We want to know the pressure at which WMo3Te8 (Imm2) has a volume per atom of 23.67 Å³, to within 0.10 Å³. The runs below were done with r2SCAN+rVV10 in VASP 6.6.1. Results can be looked up for the settings 0, 1.5, 3, 4.5 and 6 GPa, but not for any intermediate setting.

A first calculation at 3 GPa yields 24.17 Å³.

The value so far is too high. Since pressure lowers the volume per atom, the next run moves to 4.5 GPa, which gives 23.61 Å³.

This meets the target within the tolerance. In total the search took two runs.

Interpolation between the runs places an exact 23.67 Å³ at about 4.34 GPa.